For ZnCd2S3 (I-4m2), the biaxial strain in the (001) plane is varied until the strain normal to the plane reaches 3.82 %, within 0.40 %. Each value comes from AM05 in SIESTA 5.4.2. Runs are only possible at the settings -3, -1.5, +1.5 and +3 %.

We start at +3 % and obtain -3.97 %.

The current result is too low, and a crystal that is stretched in a plane usually gets thinner across it. The search therefore moves to -1.5 % and obtains 1.94 %.

A straight line through the last two runs reaches the target at about -2.9 %. The nearest available setting is -3 %, which gives 3.85 %.

This meets the target of 3.82 % within tolerance, and the search ends after three runs in total.